For ZnNiSn2 (P-3m1) I wanted the biaxial strain in the (11-20) plane at which the mean nearest-neighbour distance reaches 2.560 Å, within 0.001 Å. I searched for it with PET-OMat-S calculations in UPET. The settings are limited to -1.5, -1, -0.5 and 0 %, so any run has to use one of them.

My first run was at −0.5 %. It gave 2.578 Å. The value so far is too high. Since stretching a crystal usually moves its atoms apart, I moved to −1.5 %, which gave 2.560 Å. Since this lies within the tolerance, no further runs were needed. The search took two runs in total.